At which strain along [100] under uniaxial stress does the density of Ti4CN (I-4m2) reach 4.714 g/cm³, within 0.005 g/cm³? Calculations with PBEsol in VASP 6.6.1 answer this. Calculations are available only at the following settings: -2, -1, 0, +1 and +2 %.

We start at -2 % and obtain 4.800 g/cm³.

The value so far is too high. Since stretching a crystal usually lowers its density, the next setting should lie on the side this indicates, so we try -1 %. It gives 4.772 g/cm³.

Taking the last two runs and joining them with a straight line, we expect the target at roughly +1.1 %. The closest available setting, +1 %, gives 4.717 g/cm³.

This is within the tolerance of the target, so the search ends here.